Among 11 crystals that contain tantalum, we look for one that reaches a density of 9.7 g/cm³, within 0.2 g/cm³, calculating each candidate with SevenNet-l3i5 in SevenNet. The following table shows the mean atomic mass, known in advance for every candidate.

```json
[
  {"candidate": "TiTaAl2", "structure": "Amm2", "mean atomic mass (u)": 71},
  {"candidate": "TaNbS8", "structure": "P422", "mean atomic mass (u)": 53},
  {"candidate": "LiTaO3", "structure": "R-3", "mean atomic mass (u)": 47},
  {"candidate": "LuYZrTa", "structure": "Pmm2", "mean atomic mass (u)": 134},
  {"candidate": "TiTaSiC3", "structure": "Imm2", "mean atomic mass (u)": 49},
  {"candidate": "TaGe", "structure": "P6_3/mmc", "mean atomic mass (u)": 127},
  {"candidate": "MgTa2O6", "structure": "P4_2/mnm", "mean atomic mass (u)": 54},
  {"candidate": "Na3Ta2NbO9", "structure": "P-3m1", "mean atomic mass (u)": 45},
  {"candidate": "TaAlO4", "structure": "P1", "mean atomic mass (u)": 45},
  {"candidate": "ZrTa", "structure": "Cmmm", "mean atomic mass (u)": 136},
  {"candidate": "LiTaO3", "structure": "Amm2", "mean atomic mass (u)": 47}
]
```

Among crystals that contain tantalum, a higher mean atomic mass mostly goes with a higher density, as earlier results show. The search uses this to choose its candidates. The first candidate, TaNbS8, gives 4.6 g/cm³. Too low, so we pick a crystal with a higher mean atomic mass, namely ZrTa at 136 u. It yields 11.1 g/cm³. A linear estimate from the last two results points to a mean atomic mass near 118 u. The closest remaining candidate is TaGe (127 u), which yields 9.7 g/cm³. So the search ends here, with the crystal it looks for.